The task is to find the biaxial strain in the (001) plane at which NiGe2 (Cmce) has a mean nearest-neighbour distance of 2.486 Å. A deviation of 0.002 Å is allowed. Each run uses PBEsol in GPAW. The runs are limited to -2, -1, 0, +1 and +2 %.

The first run is at +1 %. It gives 2.492 Å. So far the result is too high. Since stretching a crystal usually moves its atoms apart, we move to 0 %. The result is 2.486 Å. The tolerance is met. The search took two runs in total.